Crystals of space group Pm: picking one by its minimum optical phonon frequency

Which of these 10 crystals of space group Pm has a minimum optical phonon frequency of 20 cm⁻¹, within 2 cm⁻¹? We find out by running PBEsol in the unnamed code on one candidate at a time. We already know the mean atomic mass of every candidate, so we list it here:

```
candidate   mean atomic mass (u)
PdPt3TeSe3                   132
Si3Ge2SnN8                    33
Ti2NiPdSi4                    47
NiPdSiGe                      66
HfSi4GeN8                     34
Ga7BAs8                       69
Ti3NbSi3Ge                    49
TiSi4GeN8                     25
ZrSi4GeN8                     28
Ca4ClF7                       27
```

Here the mean atomic mass helps us. For crystals of space group Pm, earlier results show that a higher mean atomic mass mostly means a lower minimum optical phonon frequency, so we pick candidates accordingly.

We begin with ZrSi4GeN8 and get 66 cm⁻¹.

That is too high, so we pick a crystal with a higher mean atomic mass: NiPdSiGe, at 66 u, which gives 112 cm⁻¹.

The result for NiPdSiGe moves away from the target, against the rule of thumb, so mean atomic mass is not all that matters. We keep searching. Since we're above the target, we try PdPt3TeSe3, with its higher mean atomic mass of 132 u. It gives 20 cm⁻¹.

That matches what we want, so this crystal is our answer.